**Finding the pressure that gives Pd (fcc) a chosen volume per atom**

The aim is a volume per atom of 13.12 Å³ for Pd (fcc), within 0.20 Å³, and the setting to vary is the pressure. Each run is a PBEsol calculation in the unnamed plane-wave code. For this question I work with the settings -1, 0, 7, 30, 50, 75 and 100 GPa only, because those are the ones at which a run can be done.

At 0 GPa I obtain 14.55 Å³. The value so far is too high. Since pressure lowers the volume per atom, I move to 30 GPa, which gives 13.05 Å³. This is close enough to the target of 13.12 Å³, and the search ends after two runs. An interpolation between the runs puts the exact value of 13.12 Å³ at about 28.60 GPa.